Which of 8 films that contain yttrium has a density of states near the Fermi level of 1.621 states/eV per atom, to within 0.050 states/eV per atom? To answer this, the density of states near the Fermi level is calculated for individual candidates in turn, using PBEsol in the unnamed plane-wave code.

The table below lists the mean nearest-neighbour distance of each candidate, as known from earlier calculations.

| candidate | crystal structure | film | mean nearest-neighbour distance (Å) |
|---|---|---|---|
| LaYAl6(11-20) | P-6m2 | 9.6 Å | 2.82 |
| Th3Y2N5(001) | – | 13 Å, Y at the surface | 2.36 |
| Y4InAgHg2(11-20) | R-3m | 7.8 Å | 3.09 |
| GdY5(010) | Amm2 | 3.6 Å | 3.38 |
| Gd10Y5Au3Te12(001) | – | 9 Å, Gd at the surface | 2.93 |
| YCu(110) | CsCl type | 9.7 Å | 2.80 |
| YCu2Si2(100) | I4/mmm | 7.9 Å | 2.45 |
| YGaPt2(10-10) | P6_3/mmc | 11.3 Å | 2.63 |

The selection relies on a trend seen in earlier results for films that contain yttrium: those with a larger mean nearest-neighbour distance mostly have a higher density of states near the Fermi level. The search begins with LaYAl6(11-20). Its density of states near the Fermi level is calculated as 0.578 states/eV per atom. Since the result falls short of the target, the next candidate should have a larger mean nearest-neighbour distance. This is Y4InAgHg2(11-20) (3.09 Å), which gives 1.056 states/eV per atom. Drawing a straight line through the two most recent results gives a mean nearest-neighbour distance of roughly 3.41 Å. Among those left, GdY5(010) (3.38 Å) is nearest and yields 2.884 states/eV per atom. Outcome: the target of 1.621 states/eV per atom was not reached. Taken together with the guiding rule, the results so far place the wanted mean nearest-neighbour distance between 3.09 Å and 3.38 Å. No candidate not yet tried has a value in that interval, and the search has accordingly been stopped. The closest value obtained was 1.056 states/eV per atom, for Y4InAgHg2(11-20).